Finding the biaxial strain in the (001) plane that gives Cs2GaFeS4 (C2) a target band gap

This search asks at which biaxial strain in the (001) plane the band gap of Cs2GaFeS4 (C2) reaches 0.79 eV, within 0.01 eV. WC calculations in SIESTA 5.4.2 answer it. All structures use geometries that LDA relaxed beforehand. The data set contains runs at -3, -1.5, 0, +1.5 and +3 % only.

We start at -1.5 % and obtain 0.71 eV.
That is too low, and one run does not show which way to go, so a second run follows at -3 %. It gives 0.67 eV.
A linear estimate from the last two runs puts the target near +1.5 %. We run at +1.5 %, the closest setting available, and obtain 0.77 eV.
The last two runs, joined by a straight line, point to about +2.4 %. The closest available setting, +3 %, gives 0.79 eV.
This lies within the tolerance, so the search stops.

All runs mentioned above appear in the table below, from first to last.

| strain (%) | band gap (eV) |
|---|---|
| -1.5 | 0.71 |
| -3 | 0.67 |
| 1.5 | 0.77 |
| 3 | 0.79 |